Problem: at which pressure does the volume per atom of AlAuTeSe (P4mm) reach 21.2 Å³, within 0.1 Å³? We answer this with calculations using PBEsol in GPAW. Runs are possible only at the settings 0, 2, 4 and 8 GPa.

A first calculation at 0 GPa yields 21.7 Å³.

We have a value that is too high. It is known that pressure lowers the volume per atom. That points the search toward 2 GPa. With 2 GPa we obtain 21.2 Å³. The tolerance is met. The search took two runs.